Which of 12 crystals of four elements has a mean nearest-neighbour distance of 2.4192 Å, within 0.0200 Å? The mean nearest-neighbour distance is determined for one candidate at a time with UPET 0.3.1 using PET-MAD-S 1.6.

Listed below is the known mean atomic mass of each candidate crystal.

| candidate | structure | mean atomic mass (u) |
|---|---|---|
| WMoSiGe3 | Cm | 87.63 |
| HfNb3WC5 | R3m | 70.11 |
| In4SbAs2P | P-42m | 95.23 |
| MgZn2InPt2 | Imm2 | 110.01 |
| LaYGa4Pt4 | P4mm | 128.70 |
| Hf2NbWO8 | P1 | 63.48 |
| RhWS2O2 | Cmmm | 63.81 |
| GeSnSb4Se8 | Cm | 93.58 |
| K3MgCd2F9 | P-3m1 | 35.83 |
| Na2TlWF6 | Fm-3m | 54.82 |
| BaMgI2F2 | Cm | 75.57 |
| KTi2BiO6 | Fm-3m | 43.98 |

Among crystals of four elements, earlier results indicate that a higher mean atomic mass mostly goes together with a larger mean nearest-neighbour distance, which served as a guide in selecting the next candidate.

1. Beginning with MgZn2InPt2, one obtains a mean nearest-neighbour distance of 2.6805 Å.
2. Too high a result leads next to BaMgI2F2, whose mean atomic mass of 75.57 u is lower, and the calculation gives 2.4188 Å.

This crystal is therefore the one that was sought, and the search ended there.